## Finding the pressure that gives Li4BrCl3 (R-3m) a chosen lattice parameter c

At what pressure does the lattice parameter c of Li4BrCl3 (R-3m) reach 35.5167 Å, to within 0.1000 Å? We answer this with calculations using PBE in VASP 6.6.1. The choice is restricted to 0, 2, 4 and 8 GPa, since these are the only settings at which a run can be made.

At 0 GPa, the starting point, the result is 36.2744 Å. So far the value is too high. Physics gives a clear hint here: pressure usually shortens the lattice parameters. Following that hint, we move to 4 GPa and obtain 35.0069 Å.

A linear estimate from the last two runs puts the target near 2.4 GPa. The nearest setting we can use is 2 GPa, and it gives 35.5703 Å. This result lies within the tolerance, which completes the search.